## A wanted mean nearest-neighbour distance for Zn5CdO6 (P3m1) by adjusting the biaxial strain in the (0001) plane

At which biaxial strain in the (0001) plane does the mean nearest-neighbour distance of Zn5CdO6 (P3m1) reach 2.0111 Å, within 0.0005 Å? Runs with PBE in VASP 6.6.1 answer this. The available settings are -1, -0.5, 0, +0.5 and +1 %. No other setting can be run.

Starting at -1 %, the result is 2.0081 Å. It is known that stretching a crystal usually moves its atoms apart. Because the current value is too low, the next run used 0 % and obtained 2.0134 Å. A linear estimate puts the target at roughly -0.43 %, so the next run is at -0.5 %, the closest setting. It gives 2.0109 Å. Since the result is within the tolerance, the search ends.

Taken together, the runs form the sequence shown in the table below, from first to last.

```
strain (%)  mean nearest-neighbour distance (Å)
-1                                       2.0081
0                                        2.0134
-0.5                                     2.0109
```